**Search for a target degree of spin polarisation near the Fermi level among crystals of space group Pmm2**

Which of 10 crystals of space group Pmm2 has a degree of spin polarisation near the Fermi level of 23.92 %, within 2.00 %? To answer this, the degree of spin polarisation near the Fermi level is computed with SCAN, using VASP, for one candidate at a time. Structural relaxation was done separately, with PBEsol, before the properties were calculated. For all candidates, the mean atomic mass is available in advance, as shown below.

| candidate | mean atomic mass (u) |
|---|---|
| InCo3Au3Sn | 125 |
| FeNi6Pt | 75 |
| InNi3Au3Sn | 125 |
| VPb2SbO6 | 68 |
| Fe2Ni3Pt3 | 109 |
| VSn2SbO6 | 51 |
| CoAg3 | 96 |
| MnFe2Ni2Pt3 | 109 |
| Fe2Ni2PdPt3 | 115 |
| Fe2CoNi2Pt3 | 109 |

Earlier results for crystals of space group Pmm2 show that those with a higher mean atomic mass mostly have a lower degree of spin polarisation near the Fermi level. This guides the choice of candidates. Starting with Fe2Ni3Pt3, the search obtains a degree of spin polarisation near the Fermi level of 46.82 %. Because the last result is too high, the search moves to a crystal with a higher mean atomic mass, namely InCo3Au3Sn (125 u). The result is 24.63 %. This crystal meets the target of 23.92 % within the tolerance, and the search ends after two runs.